To find which of 8 crystals of space group P6_3/mcm has a density within 0.2 g/cm³ of 4.2 g/cm³, I calculated the candidates in turn with PBE, using the unnamed plane-wave code.

These are the candidates, each with its known mean atomic mass:

```
candidate  mean atomic mass (u)
Ti5Ge3                       57
Hf5Ge3                      139
Mo5Ge3                       87
Zr5CuSn3                     97
Sr6GaN5                      55
Zr5AuSn3                    112
Ca6GaN5                      32
La5Pb3                      165
```

Earlier results for crystals of space group P6_3/mcm show that those with a higher mean atomic mass mostly have a higher density, so I used that to guide my choice. I began with Mo5Ge3 and found a density of 9.4 g/cm³. That was too high. I tried Sr6GaN5 next, with a mean atomic mass of 55 u, which is lower, and found 4.3 g/cm³. So this one fits, and I did not need to look further.